**Selecting one of the crystals that contain silver by its maximum zone-centre phonon frequency without LO shift**

Which of 11 crystals that contain silver has a maximum zone-centre phonon frequency without LO shift of 218.59 cm⁻¹, within 9.00 cm⁻¹? The maximum zone-centre phonon frequency without LO shift is calculated for one candidate at a time with PET-OMat-S in UPET 0.3.1. Known beforehand is the mean atomic mass of every candidate:

| candidate | structure | mean atomic mass (u) |
|---|---|---|
| Ag2Pb | antifluorite | 141 |
| In3Cu3Ag4 | Amm2 | 97 |
| AgMo | P4/mmm | 102 |
| Al3Cu2Ag | Fmm2 | 53 |
| MgAgSb | half-Heusler | 85 |
| AgMo7 | C2/m | 97 |
| LiCdAgSiSe4 | I-4 | 71 |
| Ga2AgS4 | I4/mmm | 54 |
| NbCo2Ag | Heusler | 80 |
| CuAgPt | half-Heusler | 122 |
| AlAgPtRh | Pmmm | 108 |

Earlier results for crystals that contain silver show that a higher mean atomic mass mostly goes with a lower maximum zone-centre phonon frequency without LO shift. This guides the choice among the candidates.

1. The search starts with AlAgPtRh. The result is 235.92 cm⁻¹.
2. The result lies above the target. Next is CuAgPt, with a higher mean atomic mass of 122 u. It gives 214.47 cm⁻¹.

This crystal meets the target of 218.59 cm⁻¹. The search stops here.